ScBe5 (P6/mmm): determination of the biaxial strain in the (0001) plane that yields a target mean nearest-neighbour distance

This section describes a search for the biaxial strain in the (0001) plane that brings the mean nearest-neighbour distance of ScBe5 (P6/mmm) to 2.2543 Å, with a tolerance of 0.0006 Å. All runs use PET-MAD-S 1.6 in UPET. Calculations can be performed only at -1.5, -1, -0.5 and 0 %.

The search is started at 0 %, where 2.2619 Å is found. So far the result is too high. It is known that stretching a crystal usually moves its atoms apart. The search is therefore moved to -0.5 %, and 2.2582 Å is obtained. From a linear estimate based on the last two results, the target is expected near -1.03 %. The closest setting that can be used is -1 %, where 2.2543 Å is obtained. The search therefore ends, the target of 2.2543 Å having been reached within the tolerance after three runs.